Finding the biaxial strain in the (10-10) plane that gives Zn2CdHgS4 (P3m1) a target density

The goal is the biaxial strain in the (10-10) plane that brings the density of Zn2CdHgS4 (P3m1) to 5.348 g/cm³, within 0.008 g/cm³. We calculate with PBEsol in the unnamed code. The data set contains runs at -1, 0, +1 and +2 % only.

At 0 %, the first calculation yields 5.401 g/cm³. The current value is too high, and stretching a crystal usually lowers its density. The search therefore continues with +2 %, where it finds 5.298 g/cm³.

From a linear estimate through the last two points, the target lies near +1.0 %. We take +1 %, the nearest setting, and get 5.350 g/cm³. The result is close enough to the target, and no further run is needed.

This table collects the runs described so far and keeps their order of execution.

| strain (%) | density (g/cm³) |
|---|---|
| 0 | 5.401 |
| 2 | 5.298 |
| 1 | 5.350 |